### Finding the biaxial strain in the (11-20) plane that gives Zn2SeS (P3m1) a target density

Here I determine, with r2SCAN calculations in VASP, the biaxial strain in the (11-20) plane at which Zn2SeS (P3m1) has a density of 4.75 g/cm³ within 0.01 g/cm³. I could only run the calculations at 0, +1, +2 and +3 %.

The first run, at +3 %, gives 4.58 g/cm³. Because stretching a crystal usually lowers its density and the current value is too low, the next setting to try is +2 %. It gives 4.64 g/cm³. A straight line through the last two runs reaches the target at about +0.2 %. The nearest available setting is 0 %, which gives 4.75 g/cm³. That is close enough to the target of 4.75 g/cm³, and the search ends here.